Target: a uniaxial stress of -1.7 GPa for W3MoTe2Se6 (Pmm2), within 0.3 GPa. Calculations with PBE+D3(BJ) in GPAW 26.7.0 search over strain along [001] under uniaxial stress. Only the settings -2, -1, +1 and +2 % are available for runs.

The first run, at -2 %, gives -3.6 GPa. The value so far is too low. Since more stretching needs more tensile stress, the next run uses +1 %, which gives 1.6 GPa.

On a straight line through the last two points, the target lies at about -0.9 %. A run at the nearest setting, -1 %, gives -1.7 GPa. That is close enough to -1.7 GPa, within tolerance, so no further run is made.